Using UPET with PET-OMat-S+D3(BJ), 14 indium vacancies are screened one at a time for a defect formation energy of 2.55 eV, within 0.20 eV. For each candidate, the maximum shift of a host atom is already known from earlier calculations:

| candidate | crystal structure | defect | max. shift of a host atom (Å) |
|---|---|---|---|
| AlGaInP3 | C2 | In vacancy (site 2 of 2), cell of 35 atoms | 0.78 |
| AlIn5N6 | P3m1 | In vacancy (site 1 of 5), cell of 35 atoms | 0.21 |
| GaIn3TeSe3 | P3m1 | In vacancy (site 1 of 3), cell of 31 atoms | 1.31 |
| In2SeS | P-3m1 | In vacancy (next to 1 In and 3 Se), cell of 31 atoms | 1.18 |
| AlInCdO4 | R3m | In vacancy, cell of 27 atoms | 0.24 |
| Al3In2As5 | R3m | In vacancy (site 2 of 2), cell of 29 atoms | 0.49 |
| Al2InSb3 | Imm2 | In vacancy, cell of 29 atoms | 0.64 |
| YScIn2N4 | Pmmm | In vacancy, cell of 31 atoms | 0.17 |
| Y3ScIn2N6 | Pmmm | In vacancy, cell of 23 atoms | 0.25 |
| Al3InP4 | P3m1 | In vacancy, cell of 31 atoms | 0.46 |
| Al2GaInN4 | P-42m | In vacancy, cell of 63 atoms | 0.06 |
| In5Sb3As2 | R3m | In vacancy (site 5 of 5), cell of 29 atoms | 2.34 |
| Sc2AlIn2N5 | R3m | In vacancy (site 2 of 2), cell of 39 atoms | 0.11 |
| YSc2InN4 | I-4m2 | In vacancy, cell of 31 atoms | 0.12 |

Guided by earlier results for indium vacancies, where a larger maximum shift of a host atom mostly came with a lower defect formation energy, the search picks candidates accordingly.

Starting with the In vacancy in Y3ScIn2N6 gives a defect formation energy of 3.91 eV.

That is too high, so a crystal with a larger maximum shift of a host atom is next: the In vacancy in AlGaInP3, with a maximum shift of a host atom of 0.78 Å. It gives 3.14 eV.

Drawing a straight line through the last two points places the target near a maximum shift of a host atom of 1.19 Å. The In vacancy in In2SeS (1.18 Å) is nearest among those left and gives 2.68 eV.

Target of 2.55 eV met. This crystal is the one the search was after.